This workflow looks for the strain along [0001] under uniaxial stress that brings the mean nearest-neighbour distance of RbLuSe2 (R-3m) to 3.018 Å, with a tolerance of 0.002 Å. The calculations use PBE in GPAW 26.7.0. Calculations are possible at -3, -1.5, 0, +1.5 and +3 %. Settings in between these values are not covered.

The starting point is 0 %, and the result there is 3.001 Å. Because stretching a crystal usually moves its atoms apart, and the value so far is too low, the workflow moves to +3 %. This run gives 3.018 Å. This value matches 3.018 Å within the tolerance, which ends the search.